**Matching a required density within crystals of space group Pm that contain sulfur**

Which of 9 crystals of space group Pm that contain sulfur has a density of 6.5 g/cm³, within 0.1 g/cm³? The density is calculated with PET-MAD-S 1.6+D3(BJ) in UPET for one candidate at a time. The mean atomic mass of each candidate is already known and is listed below.

```json
[
  {"candidate": "Zr3HfSe6S2", "mean atomic mass (u)": 83},
  {"candidate": "Sb4Te2Se3S", "mean atomic mass (u)": 101},
  {"candidate": "In2Bi2Te3S3", "mean atomic mass (u)": 113},
  {"candidate": "In8Te2Se3S3", "mean atomic mass (u)": 94},
  {"candidate": "Cd3HgSeS3", "mean atomic mass (u)": 89},
  {"candidate": "Hf4TeSe6S", "mean atomic mass (u)": 112},
  {"candidate": "Bi4Se3SI4", "mean atomic mass (u)": 134},
  {"candidate": "Ga4In4Se7S", "mean atomic mass (u)": 83},
  {"candidate": "Mg7CdTe2Se2S4", "mean atomic mass (u)": 51}
]
```

Within crystals of space group Pm that contain sulfur, earlier results link a higher mean atomic mass to a higher density in most cases. The candidates are chosen accordingly. Starting with In8Te2Se3S3, the density is found to be 5.3 g/cm³. Because the result is too low, In2Bi2Te3S3 is calculated next. Its mean atomic mass of 113 u is higher, and it yields 6.5 g/cm³. The crystal therefore meets the requirement, and no further candidate is examined.